### Finding the share of S replaced by Se that gives CdS (zinc blende) a chosen band gap

This record follows a search for the share of S replaced by Se that brings the band gap of CdS (zinc blende) to 0.68 eV, within 0.03 eV. All runs used PBEsol in FLEUR. Calculations are available only at the following settings: 0, 25, 50, 75 and 100 %.

At 75 %, the first run gives 0.58 eV.

This value is too low. With only one run we cannot tell in which direction to move, so we try 100 % next and get 0.47 eV.

From a linear estimate based on the last two runs, the target should lie at about 52 %. Running at 50 %, the closest available setting, gives 0.68 eV.

The result lies within the tolerance, and no further runs are needed.

The following table gathers the runs discussed above and keeps the order in which they were made.

| share replaced (%) | band gap (eV) |
|---|---|
| 75 | 0.58 |
| 100 | 0.47 |
| 50 | 0.68 |